Our target is a minimum direct gap of 1.62 eV for GaAlP2 (P3m1), within 0.01 eV, and the setting to vary is the pressure. Each run is a PW91 calculation in GPAW. The choice is limited, as the calculations can be carried out only at 0, 0.5, 1, 1.5 and 2 GPa.

A first calculation at 0 GPa comes out at 1.52 eV.

The search began at an extreme setting, and the result came out too low. That leaves settings on one side only. Trying 1 GPa next gives 1.57 eV.

A straight line through the last two runs reaches the target at about 2.00 GPa. The nearest available setting is 2 GPa, which gives 1.62 eV.

That is within the tolerance, so the search stops here.